Among crystals of space group R3m, a crystal with the wanted effective electron mass

Goal: find, among 11 crystals of space group R3m, a crystal whose effective electron mass is 0.812 mₑ give or take 0.030 mₑ. Method: r2SCAN, code: VASP, one crystal per run. For each candidate, the minimum direct gap is known from earlier calculations and is given in the following table.

| candidate | minimum direct gap (eV) |
|---|---|
| Zn3Cd2SeS4 | 1.74 |
| Si7GeC8 | 3.20 |
| ZnHg2PbSe4 | 0.41 |
| Al5As2P3 | 2.65 |
| Ti2Pt2SiGe | 1.45 |
| LiCNO | 5.51 |
| Al2Ga3P5 | 2.25 |
| RbClO3 | 5.73 |
| LiBrO3 | 4.18 |
| SrSbH | 1.78 |
| Cs2SnI3Br3 | 0.95 |

Among crystals of space group R3m, a larger minimum direct gap mostly goes with a larger effective electron mass, according to earlier results. This tells us where to look first. Our first calculation is for Zn3Cd2SeS4: 0.167 mₑ. Below target, so we go to RbClO3, whose minimum direct gap is larger at 5.73 eV. Result: 1.164 mₑ. A linear estimate from the last two results points to a minimum direct gap of about 4.32 eV. The closest remaining candidate is LiBrO3, at 4.18 eV. It gives 0.802 mₑ. This is close enough to the target of 0.812 mₑ, and the search ends with this crystal after three runs.